Calculations with PBE in SIESTA 5.4.2 are used to determine the share of P replaced by N at which the density of Al4AsP3 (Amm2) equals 2.65 g/cm³, within 0.04 g/cm³. The settings at which a calculation may be performed are restricted to 0, 33.3, 66.7 and 100 %.

At 33.3 %, the calculation yields 2.88 g/cm³.

This is too high, and from a single run the direction of the next step cannot be known. A second run is therefore made at 0 %, giving 2.64 g/cm³.

Since this lies within the tolerance, no further run is needed.